**Pressure as a control on the mean nearest-neighbour distance of Mg2SiO4 (spinel)**

Calculations with PBEsol in VASP are used to determine the pressure at which Mg2SiO4 (spinel) has a mean nearest-neighbour distance of 1.773 Å, to within 0.001 Å. Calculations are available only at the following settings: 0, 2.5, 5 and 7.5 GPa.

A first calculation at 2.5 GPa gives a value of 1.778 Å. The current value is too high, and the physics offers a clear guide here: pressure usually brings the atoms closer together. Following this, the search turns to 5 GPa, where the value is 1.772 Å. With the result now inside the tolerance, the search ends. It required two runs in all. To reach exactly 1.773 Å, an interpolation between the runs suggests a setting of about 4.58 GPa.